Finding a target ionisation energy among films that contain hafnium

Sought is a crystal among 9 films that contain hafnium whose ionisation energy is 7.490 eV (within 0.200 eV). Candidates are calculated one after the other with HSE06@PBE, using GPAW. The calculations were done on structures that had previously been relaxed with LDA. The band gap of each candidate, known from earlier calculations, is listed in the table below.

```
candidate        crystal structure    film  band gap (eV)
HfO2(100)                 P4_2/nmc   8.8 Å          4.907
HfSiC2(11-20)                 P3m1   5.0 Å          1.158
CaHfO2F2(11-20)                R3m   3.7 Å          6.202
SrHfN2(11-20)                 R-3m   8.2 Å          1.480
HfSiO4(010)                   Cmmm   6.5 Å          4.078
HfSnS3(010)                   Pnma   5.5 Å          2.458
ZrHfO4(100)                   Pmmn   3.5 Å          5.494
HfSnO4(100)                   Cmmm  10.1 Å          2.914
Li2HfO3(100)                  C2/m   9.3 Å          6.128
```

For films that contain hafnium, earlier results indicate that the ionisation energy is mostly higher when the band gap is larger. This trend was applied when selecting candidates.

SrHfN2(11-20) is calculated first, and its ionisation energy comes out as 3.248 eV.

The result is below the target. CaHfO2F2(11-20), whose band gap is larger (6.202 eV), is calculated next, and 7.425 eV is obtained.

The search is complete at this point. The crystal sought is this one, found after two runs.